Using UPET 0.3.1 with PET-OMat-S, runs at several values of the share of Mg replaced by Zn are made until the lattice parameter c of MgSiN2 (Pna2_1) is within 0.002 Å of 5.031 Å. Runs are available only at the following settings: 0, 25, 50, 75 and 100 %.

The search starts at 75 %, which gives 5.060 Å.

That is too high. One run does not show which way to go, so a second run follows at 50 %. It gives 5.052 Å.

The last step went the right way but not far enough, so the next run goes further, to 25 %. It gives 5.041 Å.

A linear estimate based on the last two runs suggests 2 %. Since 0 % is the nearest setting available, that is where the next run goes. It gives 5.030 Å.

The result lies within the tolerance, and the search is finished.